# In4Te2SeS (I-4m2): the biaxial strain in the (001) plane needed for a target density

At which biaxial strain in the (001) plane does the density of In4Te2SeS (I-4m2) reach 6.074 g/cm³, within 0.020 g/cm³? PET-MAD-S 1.6 calculations in UPET answer this. Only the settings 0, +1.5, +3 and +4.5 % can be computed.

The search starts at 0 %, which gives 6.327 g/cm³.

So far the result is too high. Because stretching a crystal usually lowers its density, the search moves to +1.5 %. The result there is 6.202 g/cm³.

A straight line through the last two runs reaches the target at about +3.0 %. The nearest available setting, +3 %, gives 6.078 g/cm³.

The result lies close enough to 6.074 g/cm³, within the tolerance, and the search is complete.